This section seeks, among 11 crystals of space group P4/mmm, one whose density is 3.87 g/cm³ within 0.30 g/cm³. Each candidate is calculated in turn with PBEsol in VASP. Listed below is the mean atomic mass of each candidate, which is already known.

| candidate | mean atomic mass (u) |
|---|---|
| La6MgIn | 121.57 |
| Sr4Fe3MoO12 | 40.30 |
| MnCoNi6 | 58.25 |
| AgPb | 157.53 |
| ZnAg2Pt | 119.05 |
| ReWO6 | 58.26 |
| TiNbAl6 | 37.83 |
| Sr2NbGaO6 | 43.39 |
| NdMg | 84.27 |
| Zr2Ta2PC2N | 76.67 |
| Ga3InN4 | 47.50 |

Among crystals of space group P4/mmm, a higher mean atomic mass has mostly gone with a higher density in earlier results, and the choice of candidates follows this. A first calculation for AgPb yields 11.44 g/cm³. With the value too high, Ga3InN4 follows, having a lower mean atomic mass of 47.50 u. It gives 7.63 g/cm³. To bring the value down, the next candidate is TiNbAl6, whose mean atomic mass is lower at 37.83 u. The result is 4.02 g/cm³. Here the tolerance is met, and this crystal is the one that was looked for.